Finding a crystal with a given transverse speed of sound among crystals of space group I4mm

We have 9 crystals of space group I4mm. We want one with a transverse speed of sound of 4.868 km/s, give or take 0.090 km/s. Each candidate is calculated separately with PBEsol in Quantum ESPRESSO. We already know the volume per atom for every candidate from earlier calculations. Here they are.

```
candidate	volume per atom (Å³)
TiTaNbC3	10.648
NbVMo	15.160
HfTiN2O	15.517
HfTaNbC3	11.348
VSiGe	13.366
BaLaAlO4	13.425
MoSiGe	14.016
ScAlGaN3	9.733
ZrHf2C2N	12.115
```

Earlier results for crystals of space group I4mm show a trend. Those with a larger volume per atom mostly have a lower transverse speed of sound. We use this to guide our choice. Let us begin with VSiGe. Its transverse speed of sound is 4.505 km/s. The value lies below the target. The next candidate should have a smaller volume per atom. ZrHf2C2N has 12.115 Å³, and it gives 4.231 km/s. With ZrHf2C2N, we got further from the target. The rule of thumb did not work here. Other things besides the volume per atom matter. The search goes on. As the result is too low, a candidate with a smaller volume per atom is taken next. For TiTaNbC3 (10.648 Å³), the calculation gives 4.871 km/s. Here we have found the crystal we were looking for. No more candidates need checking.